This section describes how I searched for the biaxial strain in the (001) plane at which the in-plane stress of CoNiIrSi6 (I4mm) equals 2.279 GPa within 0.500 GPa, with calculations at the PBE level in SIESTA 5.4.2. Only -3, -1.5, +1.5 and +3 % can be used as settings.

I started at -1.5 %, which gives -2.306 GPa. I found the value to be too low. As more stretching needs more tensile stress, the next setting to try was +3 %, and it gave 4.268 GPa. Drawing a straight line through the two most recent results puts the target at roughly +1.6 %. The nearest setting I can use is +1.5 %. It gives 2.203 GPa. The value is within the tolerance, so the search was complete after three runs.